Here we search 10 crystals of three elements for a mean nearest-neighbour distance of 2.442 Å within 0.040 Å. We run r2SCAN calculations in VASP, one candidate after the other. For every candidate we already know the mean atomic mass, as the following table shows.

| candidate | mean atomic mass (u) |
|---|---|
| Al3In5N8 (P1) | 47.9 |
| Ag2AuBi (F-43m) | 155.4 |
| Ge2PbC (P-6m2) | 91.1 |
| Eu4As2O (I4/mmm) | 110.5 |
| HfTi2N3 (C2/m) | 52.7 |
| Ag3AsO3 (R3c) | 63.8 |
| YTlAu2 (Heusler) | 171.8 |
| WSnO5 (C2) | 54.6 |
| Cd8TeSe7 (C2/m) | 98.7 |
| ZnPbB4 (Pmmm) | 52.6 |

We can use what is known about crystals of three elements. In earlier results, those with a higher mean atomic mass mostly had a larger mean nearest-neighbour distance, and we choose the next candidate accordingly. The search starts at YTlAu2, and the mean nearest-neighbour distance we obtain is 3.050 Å. To bring the result down, we pick a crystal with a lower mean atomic mass, namely Cd8TeSe7 at 98.7 u. The calculation gives 2.825 Å. Since we are above the target, we move to a lower mean atomic mass. The candidate is WSnO5 (54.6 u), and it gives 1.902 Å. Drawing a straight line through the two latest results, we expect the target at a mean atomic mass of about 80.4 u. We take Ge2PbC, at 91.1 u, and obtain 2.190 Å. After four runs, the search ends without a match. The results so far, together with the rule that guided the search, place the wanted crystal at a mean atomic mass between 91.1 u and 98.7 u, but none of the untried candidates falls in that range. The closest result was that of Ge2PbC, at 2.190 Å.